Crystals that contain boron: which one has the wanted Debye temperature

This search covers 11 crystals that contain boron. The goal is a Debye temperature of 356.8 K, within 30.0 K. Each candidate is calculated in turn with PET-OMat-S in UPET. The table below lists the mean nearest-neighbour distance of each candidate. These values come from earlier calculations.

| candidate | structure | mean nearest-neighbour distance (Å) |
|---|---|---|
| AlB3As4 | Amm2 | 2.14 |
| B5P4N | Cm | 1.82 |
| AlBSbAs | Pmm2 | 2.31 |
| MnCoB4 | Pmm2 | 1.87 |
| MnCoPt2B2 | Cm | 2.09 |
| MnIrB4 | Pmm2 | 1.89 |
| CoNiB | Aem2 | 2.12 |
| Mn4BC | Pbcm | 2.09 |
| MnFe2CoB2 | Cm | 2.14 |
| BaGa2B2 | I4/mmm | 2.46 |
| La3InB | Pm-3m | 2.89 |

The choice of candidate relies on earlier results for crystals that contain boron. In those results, the Debye temperature is mostly lower where the mean nearest-neighbour distance is larger. Candidate one is La3InB. Its calculated Debye temperature is 183.4 K. The value falls short of the target. The search moves to a smaller mean nearest-neighbour distance. BaGa2B2 has 2.46 Å and gives 340.9 K. This crystal reaches 356.8 K within the tolerance. The search stops here.